Effective hole mass of Mo2TeSe3 (P3m1) as a function of biaxial strain in the (0001) plane

At which biaxial strain in the (0001) plane does the effective hole mass of Mo2TeSe3 (P3m1) equal 1.24 mₑ, within 0.02 mₑ? The question is answered by PBE+D3(BJ) calculations in VASP 6.6.1. Runs are restricted to the settings -1, -0.5, 0, +0.5 and +1 %.

At -1 %, the first run yields 1.35 mₑ. At the limit of the range the value obtained was higher than required. The search therefore moves inward to -0.5 %, for which the calculation gives 1.25 mₑ. As this is within the tolerance of the target value, no further runs were made. The search required two runs.